Among 11 crystals that contain lanthanum, the question is which has a transverse speed of sound of 2.06 km/s, within 0.09 km/s. To answer it, candidates are calculated in turn with MACE-MPA-0 in MACE.

The mean atomic mass of each candidate is already known and is listed in the table below.

```
candidate     structure  mean atomic mass (u)
La4MnFe3Si4       P-4m2                    74
LaYTi2O6          P-3m1                    42
La2TlCdAg4       P4/mmm                   128
LaYSc2O6          P-6m2                    41
La3Al2RuO9       P4/mmm                    48
La3ZnO4           P-43m                    68
K2La2Si3O10      I4/mmm                    35
La8Sn5Pb            I-4                   137
La3In        Cu3Au type                   133
Li2LaSn         Heusler                    68
LaNbSiGeO8        I-4m2                    38
```

For crystals that contain lanthanum, previous results suggest a simple guide: where the mean atomic mass is higher, the transverse speed of sound is mostly lower. The candidates are picked with this in mind. For LaYTi2O6, the first candidate, the calculated transverse speed of sound is 2.98 km/s. That is too high, so the next candidate has a higher mean atomic mass: La4MnFe3Si4, with 74 u. It gives 2.11 km/s. This crystal is the one that was looked for, so the search ends here.